# Search among crystals of space group I4mm that contain silver for a specified bulk modulus

Among 13 crystals of space group I4mm that contain silver, the one with a bulk modulus of 61.76 GPa, within 3.00 GPa, was sought. The bulk modulus was calculated for one candidate at a time with PET-OMat-S in UPET 0.3.1. For each candidate, the volume per atom is known from previous calculations and is shown in the table below.

| candidate | volume per atom (Å³) |
|---|---|
| Sc2Hf2CuAg3 | 19.38 |
| AgAu5Pt6 | 16.67 |
| YInAg | 23.71 |
| Li3Be4AgP4 | 13.43 |
| SrAg2BiP | 24.76 |
| TiCu2AgW | 14.74 |
| HfTiAg | 19.08 |
| La4Al12CuAgAu2 | 20.79 |
| AlNiAg | 14.08 |
| CoCu3Ag | 12.87 |
| Cu2AgAuSn2 | 18.73 |
| Al2NiAgRu | 13.92 |
| Sc2Hf2Cu3Ag | 17.91 |

Earlier results for crystals of space group I4mm that contain silver show that those with a larger volume per atom mostly have a lower bulk modulus. This relation was used to guide the choice of candidates.

The first candidate is AlNiAg, whose bulk modulus was calculated as 121.21 GPa. This result is too high, so a candidate with a larger volume per atom was taken next: La4Al12CuAgAu2, with a volume per atom of 20.79 Å³. It gave 80.94 GPa. By a linear estimate from the two latest results, the target corresponds to a volume per atom of about 23.99 Å³. The closest remaining candidate, YInAg at 23.71 Å³, yielded 59.84 GPa. The result matches the target of 61.76 GPa, and the search among the crystals was ended.